# Finding the pressure that gives MgZnO2 (P3m1) a chosen band gap

This example asks at which pressure the band gap of MgZnO2 (P3m1) equals 1.721 eV, to within 0.005 eV. We answer it by calculations in VASP with PBEsol. Calculations are available only at the following settings: 0, 1.5, 3 and 6 GPa.

The search begins at 0 GPa, where the result is 1.693 eV. Since the first run already sat at one end of the range of settings and its value was too low, the remaining candidates all lie on one side of it. Of these, 3 GPa comes next, and it gives 1.747 eV. Taking the last two runs and joining them with a straight line, we expect the target at roughly 1.6 GPa. The closest available setting, 1.5 GPa, gives 1.720 eV. The search therefore ends after three runs, since the result is within the tolerance.

The runs described above are set out in the next table, in the same order in which they were carried out.

```
pressure (GPa),band gap (eV)
0,1.693
3,1.747
1.5,1.720
```